### Looking through crystals of three elements for a crystal with a given band gap

Which of 13 crystals of three elements has a band gap of 2.4 eV, within 0.2 eV? We calculate the band gap one candidate at a time with HSEsol in VASP 6.6.1. All calculations start from structures relaxed earlier with PBEsol.

Here are the candidates together with their known mean atomic mass.

```
candidate  structure  mean atomic mass (u)
MgTiO3           R-3                  24.0
TiSn3S8         R-3m                  55.0
Li3VO4        Pmn2_1                  17.0
LaSb5O12        R-3m                  52.2
ScInN2         P-4m2                  46.9
SrCa3Se4       Pm-3m                  65.5
MgZnTe2        P-4m2                  86.2
CsHfBr3     P6_3/mmc                 110.2
MgZnO2            Pm                  30.4
MgZnO2         P-4m2                  30.4
LiAl5O8         Pmna                  19.3
YTaO4          P-4m2                  55.6
Mg6Te5Se          Cm                  71.9
```

We let earlier results for crystals of three elements guide the choice. In those, the ones with a higher mean atomic mass mostly have a smaller band gap. Our first calculation is for YTaO4, and it gives a band gap of 3.8 eV. Too high. We move to Mg6Te5Se, whose mean atomic mass is higher at 71.9 u, and get 3.0 eV. From a straight line through the last two points, the target should sit at a mean atomic mass of about 84.1 u. MgZnTe2, at 86.2 u, is the closest one left and gives 2.4 eV. That lies close enough to 2.4 eV, so this is the crystal the search was meant to find.